**Reaching a target mean nearest-neighbour distance in Ti2S2O (P-6m2) by varying the thickness of a film with (11-20) faces**

Goal: a mean nearest-neighbour distance of 2.152 Å for Ti2S2O (P-6m2), within 0.002 Å, by choosing the thickness of a film with (11-20) faces. Method: SevenNet-l3i5, run in SevenNet. Only the settings 5, 6.7, 8.4 and 10 Å are open to us.

We begin at 8.4 Å. The result is 2.176 Å. Too high so far. We cannot yet tell which way to move. The second run, at 6.7 Å, yields 2.158 Å. The last step helped but fell short. Going on to 5 Å gives 2.153 Å. This falls within the tolerance. No further runs are needed.